The biaxial strain in its plane at which the mean nearest-neighbour distance of WSeS (single layer) reaches 2.4484 Å, within 0.0010 Å, is sought by calculations with PBEsol in GPAW. The available settings are limited to -1.6, -0.8, 0, +0.8 and +1.6 %.

A first run is made at 0 % and gives 2.4430 Å.

Because stretching a crystal usually moves its atoms apart, and the value so far is too low, the search was moved to +0.8 %. A value of 2.4481 Å was found. The tolerance is met, and the search is concluded after two runs.